**AlAgTe2 (I-42d): volume per atom controlled by share of Te replaced by Se**

Question: at which share of Te replaced by Se does the volume per atom of AlAgTe2 (I-42d) reach 30.9 Å³, within 0.3 Å³? Calculations with HSE06 in VASP 6.6.1 answer it. Only the settings 0, 50, 75 and 100 % are available for runs.

At 50 % the first run gives 27.7 Å³.

Too low. With one run the direction is unknown, so a second run is made at 0 %. It gives 30.8 Å³. This lies within the tolerance of the target, so no further run is needed. Total: two runs.